The search concerned CaS (rock salt): at which shear strain between [110] and [001] would its band gap be 3.980 eV, within 0.010 eV? It was carried out with G0W0@PBE in VASP. The atomic positions and cells had been relaxed with PBE before the present calculations were made. Calculations could be performed at 0, +2.25, +4.5 and +6.75 %, and at these settings alone.

The search began at 0 %, where the value came out at 4.188 eV. The first run used the extreme setting at one end of the available range, and its value was already too high. Only settings on one side of it could therefore bring the value down, and the next run used +2.25 %, which gave 4.123 eV. A straight line through the two most recent runs met the target at roughly +7.2 %. Since +6.75 % was the nearest available setting, it was taken next. It gave 3.978 eV. It fell within the tolerance, so the search stopped at this point.